Which of the 8 crystals of space group I4/mmm has a longitudinal speed of sound of 6.43 km/s, to within 0.10 km/s? The longitudinal speed of sound is calculated for one candidate at a time with MACE-MPA-0 in MACE 0.3.16.

The mean nearest-neighbour distance of each candidate is known from earlier calculations and is listed below.

```
candidate	mean nearest-neighbour distance (Å)
Cs5RbBr2O2	3.1145
Na5Sr2As3	3.1128
TiNb4N5	2.1534
SrMnSn2	3.0023
Ce2CuO4	2.1981
Pb4TeSe2S	3.0651
ZrTa2N3	2.2093
HfV2Co2	2.4360
```

The search draws on a trend seen in earlier results for crystals of space group I4/mmm, where a larger mean nearest-neighbour distance mostly comes with a lower longitudinal speed of sound.

The first candidate is SrMnSn2, with a calculated longitudinal speed of sound of 3.13 km/s.

As the value falls short of the target, a crystal with a smaller mean nearest-neighbour distance is chosen next. This is TiNb4N5, at 2.1534 Å, and the result is 7.49 km/s.

The last two results, joined by a straight line, indicate a mean nearest-neighbour distance of around 2.3598 Å. The closest candidate still available is HfV2Co2 (2.4360 Å). Its result is 4.54 km/s.

A linear estimate from the last two results suggests a mean nearest-neighbour distance of roughly 2.2549 Å. The nearest remaining candidate is ZrTa2N3, at 2.2093 Å, which yields 6.39 km/s.

This crystal meets the target of 6.43 km/s, which concludes the search after four runs.